Using SevenNet-0 in SevenNet, we calculate the estimated Vickers hardness of 9 crystals of three elements one by one until one reaches 2.91 GPa, within 0.10 GPa. Previous calculations provide the volume per atom of each candidate. They are listed in the table below.

| candidate | structure | volume per atom (Å³) |
|---|---|---|
| Al2SbAs | P-4m2 | 26.549 |
| Al2AsP | P3m1 | 22.153 |
| Al7Sb2P5 | R3m | 22.890 |
| Al5As3P2 | R3m | 22.379 |
| In3As2P | C222_1 | 28.342 |
| Ga5InSb6 | R3 | 31.088 |
| AlGa2As3 | C222_1 | 23.697 |
| Al3AsN2 | P3m1 | 13.519 |
| AlIn3P4 | P-43m | 24.911 |

For crystals of three elements, previous results suggest a simple guide: where the volume per atom is larger, the estimated Vickers hardness is mostly lower. The candidates are picked with this in mind.

We begin with Ga5InSb6. Its estimated Vickers hardness comes out as 2.20 GPa. Because this is too low, we try In3As2P, which has a smaller volume per atom (28.342 Å³), and obtain 2.97 GPa. This crystal is the one that was looked for, so the search ends here.